Dependence of the lattice parameter c of TiCrP (P-62m) on pressure

For TiCrP (P-62m), the pressure is sought that gives a lattice parameter c of 3.14 Å to within 0.01 Å. Each setting is evaluated with PET-MAD-S 1.6 in UPET 0.3.1. Because the runs were restricted to 0, 5, 10, 15 and 20 GPa, intermediate settings are not considered here.

At 0 GPa, the initial calculation yields 3.24 Å. As the result is too high and pressure usually shortens the lattice parameters, the search moves to 10 GPa. That run gives 3.17 Å. From a straight line through the latest two points, the target is expected at about 14.3 GPa. The next run therefore uses 15 GPa, the closest available setting, and yields 3.14 Å. That value is acceptable, and the search is complete.

A complete record of the runs, in the order they were made, is given below.

| pressure (GPa) | c (Å) |
|---|---|
| 0 | 3.24 |
| 10 | 3.17 |
| 15 | 3.14 |